For SiO2 (I4/mmm), the aim was to find the pressure at which the band gap reaches 6.394 eV, to within 0.020 eV. The calculations were made with PBE+D3 in CP2K. The calculations used crystal structures that had previously been relaxed with PBEsol. As it stands, we can compute results at 0, 3, 6, 9 and 12 GPa and at no other settings.

The calculation at 0 GPa, the first of the series, gave 6.245 eV. 3 GPa was tried next, because the first run, made at the end of the range of settings, gave a value that was too low and left candidates on one side only. It gave 6.404 eV. With this result the target is met within the tolerance, after two runs.